## RuGe (C2/m): finding the strain along [001] under uniaxial stress for a given mean nearest-neighbour distance

Task: determine the strain along [001] under uniaxial stress for which the mean nearest-neighbour distance of RuGe (C2/m) equals 2.501 Å to within 0.001 Å, using PBEsol calculations in the unnamed code. We may carry out runs at -2, -1, 0, +1 and +2 % and at no intermediate or additional settings.

A first calculation at -1 % yields 2.506 Å. The result is too high. To find the direction a second run is needed: at -2 % it gives 2.510 Å.

A linear estimate from the last two runs puts the target near +0.2 %. We take the closest setting, 0 %, and obtain 2.501 Å. The result agrees with the target of 2.501 Å within the tolerance, so no further runs are needed.

The runs described above are collected in the following table, in the order they were performed.

\begin{tabular}{lr}
\hline
strain (\%) & mean nearest-neighbour distance (Å) \\
\hline
-1 & 2.506 \\
-2 & 2.510 \\
0 & 2.501 \\
\hline
\end{tabular}